**ScS (rock salt) and its Fermi velocity: a scan of pressure**

Runs with LDA in CP2K 2026.2 are used to determine the pressure at which ScS (rock salt) has a Fermi velocity of 8.10 ×10⁵ m/s, within 0.02 ×10⁵ m/s. The settings open to calculation are limited to 0, 2, 4 and 8 GPa.

The search begins at 0 GPa, which gives 7.84 ×10⁵ m/s. A value below the target from the first run, taken at an end of the range, leaves only one direction open. Next in that direction is 2 GPa, with a result of 7.97 ×10⁵ m/s. A linear estimate from the last two runs puts the target at roughly 4.0 GPa. The closest setting available is 4 GPa, and it gives 8.09 ×10⁵ m/s. This meets the target within the tolerance, so the search is complete after three runs.